At which share of Si replaced by V does the density of states near the Fermi level of ZrRuSi (P-62m) reach 0.56 states/eV per atom, within 0.03 states/eV per atom? Calculations with PW91 in Quantum ESPRESSO can answer this. Before these calculations, the structures had been relaxed with PBE. Runs were possible at a fixed set of settings only. These were 0, 33.3, 66.7 and 100 %.

A first calculation at 66.7 % gives 0.95 states/eV per atom. The result is above the target. We need a second point to learn the direction. At 33.3 %, we get 0.63 states/eV per atom. That step went the right way but not far enough. So we go on to 0 %. It gives 0.48 states/eV per atom. The best the search can offer is 33.3 %, with 0.63 states/eV per atom. It is not within the tolerance. The target of 0.56 states/eV per atom lies between the results for the neighbouring settings 0 % and 33.3 %. On a straight line between those results, it would be reached at about 18 %.